## Matching a wanted minimum direct gap among crystals of space group I-42d

We look among 8 crystals of space group I-42d for a minimum direct gap of 1.078 eV, within 0.080 eV. The minimum direct gap is computed for a single candidate at a time, using PBE in SIESTA. For each candidate, the volume per atom comes from earlier calculations. They are listed here.

\begin{tabular}{lr}
\hline
candidate & volume per atom (Å³) \\
\hline
Y2CdS4 & 24.113 \\
La2CdS4 & 23.583 \\
CdBi2S4 & 26.982 \\
SnO2 & 21.501 \\
SiS2 & 22.967 \\
NaPN2 & 11.155 \\
AlCuTe2 & 28.662 \\
Sc2CdS4 & 21.014 \\
\hline
\end{tabular}

Earlier results give a useful hint, at least for crystals of space group I-42d. The volumes per atom and minimum direct gaps mostly move in opposite directions. So a candidate with a larger volume per atom likely has a smaller minimum direct gap.

The search begins with CdBi2S4. The calculation gives 1.365 eV.

To bring the value down, we need a larger volume per atom. AlCuTe2 has 28.662 Å³ and gives 1.119 eV.

That is close enough to 1.078 eV. The search among the crystals ends here.